### A crystal with a prescribed formation energy from among crystals that contain tungsten

Among 16 crystals that contain tungsten, I looked for one with a formation energy of −0.97 eV/atom within 0.07 eV/atom, calculating the formation energy with r2SCAN in GPAW for one candidate at a time.

From earlier calculations, I compiled the mean nearest-neighbour distance of all candidates, as listed below.

\begin{tabular}{lrr}
\hline
candidate & structure & mean nearest-neighbour distance (Å) \\
\hline
Ta3WSi2Ge2 & Pm & 2.593 \\
TaWMo2P4 & Pmm2 & 2.465 \\
TaNbW2C4 & P2/m & 2.195 \\
Nb3Al2W3 & Pmm2 & 2.592 \\
TaW & CsCl type & 2.799 \\
WP2 & C2/m & 2.388 \\
Ta3WS8 & Cmmm & 2.398 \\
Ba2WMoO8 & I-4 & 1.936 \\
Ba2ZnWS6 & Fm-3m & 2.599 \\
Ir3WO8 & P2/m & 1.957 \\
PtRu2W & Amm2 & 2.630 \\
TiWN & Cm & 2.076 \\
W2MoSi5Ge & Cm & 2.591 \\
WSiGe & Cm & 2.617 \\
In6WO12 & R-3 & 2.018 \\
NbW2Si4Ge2 & C2/m & 2.628 \\
\hline
\end{tabular}

For crystals that contain tungsten, previous results indicate that the formation energy is mostly higher when the mean nearest-neighbour distance is larger. This guided my selection. I started the search with WP2, whose formation energy came out as −0.39 eV/atom. With the result too high, I selected TaNbW2C4, which has a smaller mean nearest-neighbour distance of 2.195 Å. It yielded −0.26 eV/atom. The calculation for TaNbW2C4 departs from the rule of thumb, moving away from the target. Other factors besides the mean nearest-neighbour distance evidently play a role. I proceeded with the search. With the result too high, I selected Ba2WMoO8, which has a smaller mean nearest-neighbour distance of 1.936 Å. It yielded −2.82 eV/atom. A linear estimate from the last two results places the target near a mean nearest-neighbour distance of 2.123 Å. The nearest remaining candidate is TiWN, with 2.076 Å, which gave −0.93 eV/atom. This agrees with −0.97 eV/atom within the tolerance, so no further candidates needed to be examined.